Target: volume per atom of InN (zinc blende) equal to 13.8 Å³, tolerance 0.2 Å³. Variable: share of In replaced by Ga. Method: r2SCAN. Program: the unnamed code. Runs are available only at the following settings: 0, 25, 50, 75 and 100 %.

The initial calculation at 50 % yields 13.4 Å³. Since the value falls short of the target and a single point gives no slope, a run at 0 % follows. Result: 15.6 Å³. With the target between the values at 0 % and 50 %, the setting 25 % is tried. It gives 14.4 Å³. Between 25 % and 50 %, two neighbouring settings, the computed value passes through the target of 13.8 Å³. Neither run lies within the tolerance, however. The nearest value, 13.4 Å³, belongs to 50 %. A linear fit through both results reaches the target at about 40 %.

Each run described above appears below, ordered by time of execution.

```json
[
  {"share replaced (%)": 50, "volume per atom (Å³)": 13.4},
  {"share replaced (%)": 0, "volume per atom (Å³)": 15.6},
  {"share replaced (%)": 25, "volume per atom (Å³)": 14.4}
]
```